# Locating a crystal with a given band gap among crystals of space group C2/m

Here the search runs over 10 crystals of space group C2/m, seeking a band gap of 0.953 eV within 0.050 eV. We compute one candidate at a time, with optB86b-vdW in VASP 6.6.1. The crystal structures had been relaxed beforehand with a different method, r2SCAN+D3(BJ). The candidates and their known mean atomic masses are as follows.

| candidate | mean atomic mass (u) |
|---|---|
| NbTe2 | 116.0 |
| InSbS | 89.5 |
| TiGeTe6 | 110.8 |
| As2Te3 | 106.5 |
| H4C9N2O | 9.8 |
| NbMoS4 | 52.8 |
| BiSbS3 | 85.4 |
| TaSn3Se8 | 97.4 |
| PtSn2S6 | 69.4 |
| AsPTe3 | 97.7 |

The choice is guided by what earlier results show for crystals of space group C2/m, namely that a higher mean atomic mass mostly comes with a smaller band gap. We calculate PtSn2S6 first and obtain 1.267 eV. The result lies above the target. We therefore move to InSbS, with a higher mean atomic mass of 89.5 u, and obtain 0.803 eV. A straight line through the last two results puts the target at a mean atomic mass of about 83.0 u. Of the candidates left, BiSbS3 comes nearest (85.4 u), and it gives 0.939 eV. Since the result lies within the tolerance, this is the crystal sought and no further candidates need checking.